At what share of C replaced by Ge does the lattice parameter a of SiC (zinc blende) come to 5.426 Å, within a tolerance of 0.060 Å? Calculations with PBEsol in GPAW are used to find out. Calculations for this entry are available only at 0, 25, 75 and 100 %.

A first calculation at 75 % returns 5.249 Å.

The value is too low so far, and with a single data point the direction is not yet known. The second run, at 100 %, comes out at 5.557 Å. This search does not end in a match. The results for the neighbouring settings 75 % and 100 % lie on either side of the target of 5.426 Å, each outside the tolerance. The nearer is 100 % at 5.557 Å. By linear interpolation, the target corresponds to about 89 %.